Calculations with r2SCAN in VASP 6.6.1 are used to find the strain along [010] under uniaxial stress at which CoNiPdSi6 (Imm2) has a uniaxial stress of 0.78 GPa, to within 0.20 GPa. At settings other than -1.6, -0.8, +0.8 and +1.6 %, no runs could be done.

The first run, at −1.6 %, gives −1.71 GPa.
Up to this point the value was too low. It is known that more stretching needs more tensile stress, so the search moved to −0.8 % and obtained −0.88 GPa.
A straight line through the last two runs reaches the target at about +0.80 %. The nearest available setting is +0.8 %, which gives 0.82 GPa.
The difference from the target is within the tolerance, and the search was complete after three runs.